# Finding a crystal with a given mean nearest-neighbour distance among crystals of three elements

This search looks through 9 crystals of three elements for a mean nearest-neighbour distance of 2.121 Å, within 0.020 Å. I ran PBEsol calculations in VASP for one candidate after another. The candidates and their known mean atomic mass are as follows.

```
candidate,structure,mean atomic mass (u)
Sr4GeBr4,P-43m,82.53
Si2Sn3Pb3,Pmm2,129.24
TiSnS4,P-4m2,49.14
V2GeSn,Pmmm,73.31
PtSnS4,P2/m,73.67
Ni6As2P,P-6,59.22
HgPb3Se4,P-43m,142.26
InAlSb2,R3m,96.33
Sc3BN4,R-3m,25.21
```

To choose among the candidates, I rely on earlier results for crystals of three elements, which show that those with a higher mean atomic mass mostly have a larger mean nearest-neighbour distance.

I began with HgPb3Se4, whose mean nearest-neighbour distance I calculated as 2.782 Å. Since the value exceeds the target, I took Ni6As2P, whose mean atomic mass is lower at 59.22 u. The result was 2.270 Å. Linear estimate: mean atomic mass of about 35.05 u. Nearest remaining candidate: Sc3BN4, 25.21 u. Result: 2.113 Å. That matches the target of 2.121 Å within the tolerance, so this is the crystal I was after.